At which biaxial strain in the (0001) plane does the strain normal to the plane of Al3Pt2 (P-3m1) come to 2.65 %, within 0.20 %? Calculations with PBEsol, performed in the unnamed plane-wave code, are used to answer this. Calculations are available only at the following settings: -3, -1.5, +1.5 and +3 %.

The starting point is +1.5 %. The result there is −0.90 %. The value so far is too low. Since a crystal that is stretched in a plane usually gets thinner across it, the next run uses −1.5 %, which gives 1.24 %. A linear estimate from the last two runs places the target near −3.5 %. The run is therefore made at −3 %, the closest available setting, and gives 2.55 %. This satisfies the tolerance, and the search is concluded.

The following table records all runs described above, in chronological order.

| strain (%) | normal strain (%) |
|---|---|
| 1.5 | −0.90 |
| −1.5 | 1.24 |
| −3 | 2.55 |